We looked for the strain along [1-100] under uniaxial stress at which the mean nearest-neighbour distance of Pt2SnSe6 (P-3m1) comes to 2.592 Å, give or take 0.001 Å. All runs were done with PBE+D3(BJ) in VASP 6.6.1. The available runs cover -2.4, -1.6, -0.8 and 0 %, and nothing in between or beyond.

We start at 0 %, which gives 2.594 Å. So far the result is too high. We know that stretching a crystal usually moves its atoms apart, so the search moves to −1.6 %. That run gives 2.581 Å. The target lies between the results at −1.6 % and 0 %, so the next run is at −0.8 %, in between. It gives 2.588 Å. Neither −0.8 % nor 0 % gives a result within the tolerance, although the target of 2.592 Å lies between them and no setting sits in between. The best available is 0 %, which gives 2.594 Å. Drawing a straight line between the two results, the target would be reached at roughly −0.27 %.